At what share of Rb replaced by K does RbCdCl3 (cubic perovskite) reach a lattice parameter a of 5.2694 Å, within 0.0010 Å? I worked it out with PBE calculations in GPAW. Runs are only possible at 0, 25, 50, 75 and 100 %, so I'll stick to those.

At 50 % the first calculation gives 5.2550 Å. This is below the target, but one run isn't enough to know where to go, so the second run was at 75 %, giving 5.2481 Å.

Wrong direction. Going to 25 %, on the other side, gives 5.2619 Å. The last step helped but wasn't enough, so I went further to 0 %, which comes out at 5.2691 Å. That is within the tolerance, so I stopped there.

If it helps, all the runs mentioned above are collected below, oldest first.

```
share replaced (%)   a (Å)
50                  5.2550
75                  5.2481
25                  5.2619
0                   5.2691
```